### Finding the strain along [110] under uniaxial stress at which TiAl (P4/mmm) reaches a target volume per atom

At which strain along [110] under uniaxial stress does the volume per atom of TiAl (P4/mmm) come to 16.170 Å³, within 0.007 Å³? This was determined from MACE-MPA-0 calculations in MACE. Within this study, runs can be made at 0, +0.75, +1.5 and +2.25 % and at no other setting.

At 0 %, the initial calculation yields 16.149 Å³. At this stage the result was too low. It is known that stretching a crystal usually gives it more volume, so +0.75 % was chosen next, giving 16.183 Å³. The search ended without a match. Although the target of 16.170 Å³ falls between the results for 0 % and +0.75 %, which are adjacent settings, both lie outside the tolerance. Of the two, +0.75 % comes closest (16.183 Å³). A straight line between them reaches the target at roughly +0.46 %.